Tuning the heat capacity at 300 K of MgO (rock salt) by share of Mg replaced by Zn

The question is which share of Mg replaced by Zn brings the heat capacity at 300 K of MgO (rock salt) to 19.7 J/(K·mol of atoms), within 0.2 J/(K·mol of atoms). It is answered with PET-OMAD-S in UPET. The data set covers 0, 25, 50, 75 and 100 % and no other settings.

We start at 100 %. This gives 22.5 J/(K·mol of atoms).
The first result, from an end setting, was too high. Settings on one side are all that is left. We try 75 % next. The result is 21.7 J/(K·mol of atoms).
The direction is right, but the step was too small. A run at 50 % gives 20.7 J/(K·mol of atoms).
A linear estimate places the target at about 25 %. So the next run is at 25 %, which gives 19.8 J/(K·mol of atoms).
Result: 25 %, with 19.8 J/(K·mol of atoms). This meets the target. The search used four runs.